Picking one of the crystals of space group Cm that contain nitrogen by its formation energy

The goal is a formation energy of -0.163 eV/atom, within 0.040 eV/atom. The candidates are 10 crystals of space group Cm that contain nitrogen. We compute them one by one using r2SCAN in the unnamed plane-wave code. We start from what earlier calculations give us. That is the volume per atom of every candidate, listed below.

\begin{tabular}{lr}
\hline
candidate & volume per atom (Å³) \\
\hline
AlGa3AsPN2 & 15.614 \\
YAlGaN3 & 12.800 \\
Y2ScGa2InN6 & 12.255 \\
Al6AsN5 & 12.012 \\
NbW2CN2 & 10.460 \\
B6AsN5 & 7.082 \\
Hf2Ti3TaN6 & 10.456 \\
Hf2Ti4C3N3 & 10.588 \\
In4SbP2N & 24.689 \\
Ga6AsN5 & 12.934 \\
\hline
\end{tabular}

Among crystals of space group Cm that contain nitrogen, earlier results link the two properties. A larger volume per atom mostly comes with a higher formation energy. That guides the next choice.

First up is AlGa3AsPN2, which gives -0.474 eV/atom. Below target. We go to In4SbP2N, with its larger volume per atom of 24.689 Å³, and get -0.141 eV/atom. That is close enough to the target. This crystal is the one, and it took two runs to find.